This section shows how the biaxial strain in the (001) plane needed for a Fermi velocity of 9.635 ×10⁵ m/s in TaC (rock salt) can be found by calculation. We accept a deviation of 0.010 ×10⁵ m/s and use PBE in Quantum ESPRESSO 7.5. The available settings are limited to -2.4, -1.6, -0.8 and 0 %, and the answer must be sought among these.

To begin with, we try -0.8 %, and the result is 9.558 ×10⁵ m/s.
This is too low. Since a single run does not tell us in which direction to go, we make a second run at -1.6 %, which gives 9.640 ×10⁵ m/s.
Since this value is close enough to the target of 9.635 ×10⁵ m/s, the search is complete. It took two runs.